I wanted to know at which biaxial strain in the (010) plane the strain normal to the plane of NiSb2 (Pnnm) would come to -0.42 %, within 0.09 %. This was worked out with PBEsol calculations in the unnamed code. We were able to run the calculations at -1.6, -0.8, +0.8 and +1.6 % and at no other settings.

A first run was made at +1.6 %. It gave -0.87 %.

At this point the value was too low. From physics, a crystal that is stretched in a plane usually gets thinner across it. Following this, +0.8 % was run next and gave -0.44 %.

This result was close enough to the target of -0.42 %, and the search was stopped after two runs.